This search asks which of 12 crystals of space group I4/mmm reaches a volume per atom of 20.2 Å³, within 0.7 Å³. We use r2SCAN in VASP 6.6.1 and calculate one candidate at a time.

To guide the search, we can use the mean atomic mass of each candidate, which is already known and given in the table.

```
candidate     mean atomic mass (u)
Sr2Ti2Bi2OF2                    83
NaSn2                           87
TaAl2Ni                         73
Y2GeO4                          45
MgPd3                           86
Ti2VN3                          31
SrRu2As2                        88
Au5Cl4F                        115
Ti2Cu3                          57
Ba2ZnN2                         74
Na2La2Si3O10                    33
AlCu2                           51
```

Earlier results for crystals of space group I4/mmm show that those with a higher mean atomic mass mostly have a larger volume per atom. We used this to guide our choice of candidates.

Our first choice is Y2GeO4, with a calculated volume per atom of 13.2 Å³.

That is too low. The next candidate should have a higher mean atomic mass, so we choose TaAl2Ni, with 73 u, and obtain 14.5 Å³.

The result is below the target. Following the rule of thumb, we turn to a higher mean atomic mass and try NaSn2 (87 u), which gives 27.7 Å³.

If the result changes linearly with the mean atomic mass through the last two points, the target lies at about 79 u. We therefore take Sr2Ti2Bi2OF2, whose mean atomic mass of 83 u is the closest left, and get 20.3 Å³.

With this result the crystal meets the requirement, and the search stops.